To find which of 11 crystals of space group P-6m2 came to a minimum optical phonon frequency of 95.06 cm⁻¹, within 7.00 cm⁻¹, candidates were calculated singly in the unnamed code with HSE06.

The bulk modulus of each candidate, known from earlier calculations, was as follows.

```json
[
  {"candidate": "VRuGe", "bulk modulus (GPa)": 234.46},
  {"candidate": "LaAlGa", "bulk modulus (GPa)": 68.25},
  {"candidate": "Sr2NiCuSb2", "bulk modulus (GPa)": 55.03},
  {"candidate": "TaRuGe", "bulk modulus (GPa)": 246.16},
  {"candidate": "RuMoGe", "bulk modulus (GPa)": 266.11},
  {"candidate": "Ta3MoN4", "bulk modulus (GPa)": 374.45},
  {"candidate": "Sr2NiCuAs2", "bulk modulus (GPa)": 66.22},
  {"candidate": "Sr2NiCuP2", "bulk modulus (GPa)": 75.35},
  {"candidate": "NbRuGe", "bulk modulus (GPa)": 235.34},
  {"candidate": "Ti3MoN4", "bulk modulus (GPa)": 317.88},
  {"candidate": "V3MoN4", "bulk modulus (GPa)": 386.31}
]
```

Earlier results for crystals of space group P-6m2 showed that those with a higher bulk modulus mostly had a higher minimum optical phonon frequency, and this guided the choice of candidates.

The calculation for NbRuGe, the starting candidate, gave 123.75 cm⁻¹. A candidate with a lower bulk modulus was needed because the result was too high. Sr2NiCuP2, with 75.35 GPa, gave 93.79 cm⁻¹. The crystal therefore met the requirement, and the search stopped here.